Which of 13 crystals of space group R3m has a Debye temperature of 735 K, within 20 K? We calculate the Debye temperature for one candidate at a time, with PBEsol in VASP. Earlier calculations give the volume per atom of each candidate:

| candidate | volume per atom (Å³) |
|---|---|
| AlGaIn2Sb4 | 31.756 |
| CdZnS2 | 21.921 |
| Si7Ge | 20.356 |
| ScAlO3 | 10.364 |
| AlGa2In2Sb5 | 31.172 |
| Al3GaSb3As | 27.493 |
| ZrSi3GeSnN8 | 10.274 |
| AlInAs2 | 25.452 |
| Al2Ga2InAs5 | 23.861 |
| GaBP2 | 15.624 |
| Li3TaSe3S | 29.189 |
| AlGaIn3As5 | 26.015 |
| NbAu3Te3Se | 28.870 |

For crystals of space group R3m, earlier results suggest that the Debye temperature is mostly lower when the volume per atom is larger. We let this guide the search.

The calculation for Li3TaSe3S, the first candidate, gives 140 K. Too low. We pick a crystal with a smaller volume per atom, ZrSi3GeSnN8 (10.274 Å³), and get 727 K. This is the crystal we were looking for.